Target: a shear modulus of 96 GPa ± 6 GPa, sought among 12 crystals of space group C2/m. Each candidate is a separate PET-MAD-S 1.6 calculation in UPET 0.3.1.

Previous calculations supply the volume per atom of each candidate, shown in the table that follows.

```
candidate,volume per atom (Å³)
ZnPtSe2,20.583
Sc2AlIn3N6,11.416
BaW2Se6,28.833
TiMoN2,9.918
Mg5AlIn,21.986
HfTi2CN2,10.546
La5PN4,19.647
Sc2Al3GaIn2N8,10.188
Cd2Sb2O7,15.603
TiAl6W,15.141
ZrTa5C6,11.400
SrTaNO2,13.182
```

Earlier work on crystals of space group C2/m suggests that their volumes per atom and shear moduli mostly move in opposite directions, a larger volume per atom going with a lower shear modulus. That guided the selection here.

ZnPtSe2 is calculated first and gives 20 GPa. Too low. Moving to a smaller volume per atom, the search takes SrTaNO2, at 13.182 Å³, which returns 105 GPa. Draw a straight line through the last two results. It reaches the target near a volume per atom of 13.966 Å³. The closest remaining candidate is TiAl6W (15.141 Å³), and it gives 97 GPa. This crystal is therefore the one sought, and the search ends here.